Searching crystals of space group Cmcm that contain oxygen for a given Debye temperature

Problem: which of the 8 crystals of space group Cmcm that contain oxygen has a Debye temperature of 659.4 K, to within 10.0 K? The Debye temperature is calculated with PBEsol in Quantum ESPRESSO, one candidate at a time. The mean atomic mass, already known for each candidate, is listed below.

```
candidate	mean atomic mass (u)
CdSO4	34.7
CsLiO	51.9
LiNbO3	29.6
VAlO4	23.7
ScVO4	26.6
MgSO4	20.1
VGaO4	30.8
VInO4	38.3
```

Among crystals of space group Cmcm that contain oxygen, a higher mean atomic mass has mostly gone with a lower Debye temperature in earlier results, and we use this to choose. First, VGaO4: 531.6 K. Below target, so the next candidate has a lower mean atomic mass. This is VAlO4, at 23.7 u, giving 656.2 K. This crystal therefore meets the requirement, which ends the search.